### Density across crystals that contain nitrogen: finding a crystal with a set value

Suppose a density of 8.4 g/cm³ is required, within 0.3 g/cm³. Which of 14 crystals that contain nitrogen provides it? We calculate candidates one at a time, using VASP 6.6.1 with PBEsol.

Already available for each candidate is its mean atomic mass, as listed here.

| candidate | mean atomic mass (u) |
|---|---|
| Hf2VRu2N5 (I4/mmm) | 68.01 |
| MgTiN2 (P6_3/mmc) | 25.05 |
| ZrHfTi2NbN5 (Imm2) | 52.84 |
| CrWN2 (P6_3/mmc) | 65.96 |
| Mn3BN3 (P4/mmm) | 31.09 |
| InAlN2 (Pm) | 42.45 |
| Nb4CN3 (Pmm2) | 53.21 |
| Si11GeN16 (P1) | 21.63 |
| In2BrN (R3m) | 80.89 |
| Zr3HfTi2N6 (Cm) | 52.66 |
| Sc6Al3Ga2InN12 (P-1) | 32.21 |
| GaInB2N4 (P2/m) | 32.77 |
| Al2Ga3N5 (Cm) | 33.32 |
| YSc4In2N7 (Cm) | 42.60 |

Here we rely on earlier results for crystals that contain nitrogen, in which a higher mean atomic mass mostly goes together with a higher density.

The first candidate is MgTiN2, whose density comes out as 4.3 g/cm³.

As the value falls short of the target, the next candidate should have a higher mean atomic mass. This is Nb4CN3, at 53.21 u, which gives 8.2 g/cm³.

This is the crystal we were looking for, so the search ends.